**A crystal with a chosen surface energy from among films that contain indium**

This search covers 8 films that contain indium and targets a surface energy of 0.632 J/m² within 0.030 J/m². The surface energy is calculated for each candidate in turn, with r2SCAN in VASP 6.6.1.

For each candidate, the mean nearest-neighbour distance is already known from earlier calculations:

```
candidate        crystal structure    film  mean nearest-neighbour distance (Å)
Ga4InP5(010)                    Cm   5.8 Å                               2.3518
ScInN2(010)                 Pmc2_1  12.2 Å                               2.0850
Sc2AlIn2N5(100)               C2/m   4.6 Å                               2.0813
AlIn2P2N(11-20)               P3m1   3.8 Å                               2.1784
Al3In2P5(11-20)                R3m   4.0 Å                               2.3460
Ga2In3P5(100)                I-4m2   4.0 Å                               2.3872
InAgSn(11-20)                 P3m1   8.7 Å                               2.8339
GaInO3(11-20)                  R3c  10.5 Å                               1.9402
```

In earlier results for films that contain indium, candidates with a larger mean nearest-neighbour distance were mostly those with a lower surface energy. This informs which one we try next.

Our first calculation, for ScInN2(010), yields 1.435 J/m². To bring the value down, the search moves to a larger mean nearest-neighbour distance and takes Ga2In3P5(100) (2.3872 Å), which gives 0.615 J/m². The search ends here, since this crystal is the one that matches 0.632 J/m².